# Matching a target band gap among crystals of space group Cc that contain nitrogen

The aim was to find which of 9 crystals of space group Cc that contain nitrogen had a band gap of 3.699 eV, within 0.100 eV. The band gap was calculated with r2SCAN in the unnamed plane-wave code, one candidate at a time. Before these calculations, all structures had been relaxed using PBE. The candidates and their known values of mean atomic mass were as follows.

<table>
<tr><th>candidate</th><th>mean atomic mass (u)</th></tr>
<tr><td>ZrTiN2O</td><td>37</td></tr>
<tr><td>TaAlN2O</td><td>50</td></tr>
<tr><td>ZrHf3N2</td><td>109</td></tr>
<tr><td>YPd3I2N2</td><td>86</td></tr>
<tr><td>Si2PbN4</td><td>46</td></tr>
<tr><td>Si3Ge3N8</td><td>30</td></tr>
<tr><td>ZrSi2N4</td><td>29</td></tr>
<tr><td>HfSi2N4</td><td>42</td></tr>
<tr><td>Si2GeN4</td><td>26</td></tr>
</table>

Since earlier results for crystals of space group Cc that contain nitrogen had mostly paired a higher mean atomic mass with a smaller band gap, this relation was used to pick the next candidate.

The search started with Si3Ge3N8, for which the result was 3.587 eV. A result that low called for a lower mean atomic mass. The next candidate, ZrSi2N4, with a mean atomic mass of 29 u, gave 2.190 eV. The result for ZrSi2N4 moved away from the target, against the rule of thumb, so the mean atomic mass was not all that counted. The search went on. Since the value was below the target, the search moved to a lower mean atomic mass with Si2GeN4, at 26 u, which gave 3.715 eV. The result matched the target of 3.699 eV within the tolerance, so this crystal was the one sought.